The question is which of 14 crystals that contain tin has a band gap of 1.7 eV, to within 0.1 eV. We answer it with G0W0@PBE calculations in VASP 6.6.1, one candidate at a time. A relaxation with PBEsol provides the crystal structures used here. The table collects the mean atomic mass of the candidates, which we know before starting.

| candidate | mean atomic mass (u) |
|---|---|
| GeSnO4 (C2) | 42.6 |
| Si3SnC4 (P-43m) | 31.4 |
| Zr2AuRhSn2 (R3m) | 120.0 |
| SnO2 (Pbcn) | 50.2 |
| GeSnO4 (Pmma) | 42.6 |
| CsTlSnF6 (P3m1) | 63.3 |
| Si2Ge3Sn (Imm2) | 65.5 |
| MoSnPbO6 (P312) | 57.5 |
| NbCoSn (half-Heusler) | 90.2 |
| NaSnN (P6_3mc) | 51.9 |
| SnS (wurtzite) | 75.4 |
| HfSnSe2S2 (C2) | 86.5 |
| Zn2GeSnO6 (R3) | 41.8 |
| BaSn2PbO6 (P4/mmm) | 67.8 |

The choice follows a trend from earlier results for crystals that contain tin: those with a higher mean atomic mass mostly show a smaller band gap.

The first candidate, NbCoSn, gives 0.9 eV. Since the result is too low, the next candidate has a lower mean atomic mass. For SnS (75.4 u), we obtain 0.9 eV. To bring the value up, we select Si2Ge3Sn, whose mean atomic mass of 65.5 u is lower, and obtain 0.7 eV. For Si2Ge3Sn, the value departs from the target instead of approaching it, so mean atomic mass only partly guides the choice. We proceed with further candidates. Being below the target, this points to a crystal with a lower mean atomic mass, and NaSnN, at 51.9 u, yields 1.6 eV. This crystal meets the requirement, and no further candidates need checking.